Crystals of space group P31m: search by bulk modulus

Which of 11 crystals of space group P31m has a bulk modulus of 117 GPa, within 6 GPa? We calculate the bulk modulus one candidate at a time with PET-OMat-S in UPET. The following table gives the volume per atom of the candidates, taken from earlier calculations.

```
candidate      volume per atom (Å³)
Sc2Al3InN6                     12.8
Al3GaB2P6                      17.5
ScIn5N6                        15.8
Al6As5P                        23.1
Ta2Nb3WC3N3                    10.9
AlGa2In9N12                    14.9
Y3Al2InN6                      15.2
Zn3Hg3TeSe3S2                  26.7
Al5GaN6                        10.8
Al3GaB2N6                       9.1
Al6AsP2N3                      15.6
```

Among crystals of space group P31m, a larger volume per atom mostly goes with a lower bulk modulus, according to earlier results. This guides which candidate we try.

1. We start with Al6AsP2N3, which gives 106 GPa.
2. Since the value is too low, we try AlGa2In9N12, which has a smaller volume per atom (14.9 Å³). It gives 128 GPa.
3. The result is too high. Next comes Y3Al2InN6, whose volume per atom is larger at 15.2 Å³, and it yields 122 GPa.

So this crystal is the one we look for, found after three runs.